### Searching over the strain along [010] under uniaxial stress to reach a target uniaxial stress for MgZnF4 (Cmmm)

Our goal was a uniaxial stress of -3.4 GPa, within 0.3 GPa, for MgZnF4 (Cmmm). The question was which strain along [010] under uniaxial stress gave this, and we found out by calculation with LDA in VASP. We could only run calculations at -1.6, -0.8, +0.8 and +1.6 %, so we limited the search to these settings.

We started at -0.8 % and got -1.5 GPa.

We were too high at this stage. Since more stretching needs more tensile stress, we moved to -1.6 %, on the side that should correct this. That run gave -3.2 GPa.

That result fell within the tolerance of the target, and we ended the search after two runs.